## Screening crystals of space group Imma for a target mean nearest-neighbour distance

The target is a mean nearest-neighbour distance of 2.7913 Å, within 0.0400 Å, among 10 crystals of space group Imma. We evaluate the candidates singly with LDA in VASP. The known mean atomic mass of all candidates appears in the table below.

\begin{tabular}{lr}
\hline
candidate & mean atomic mass (u) \\
\hline
InPtPb & 172.4 \\
MgZnCu & 51.1 \\
MgSi2O4 & 20.6 \\
ScAlN2 & 25.0 \\
MgSn2O4 & 46.5 \\
MgGe2O4 & 33.4 \\
AgPtPb & 170.0 \\
PdPt & 150.8 \\
WMoO6 & 47.0 \\
MgAgPt & 109.1 \\
\hline
\end{tabular}

Earlier results for crystals of space group Imma show that those with a higher mean atomic mass mostly have a larger mean nearest-neighbour distance. This guides the choice of candidates. For WMoO6, the first candidate, we obtain a mean nearest-neighbour distance of 1.8144 Å. Too low. The next candidate, AgPtPb, has a higher mean atomic mass (170.0 u) and yields 2.8041 Å. That matches the target of 2.7913 Å, and the search stops after two runs.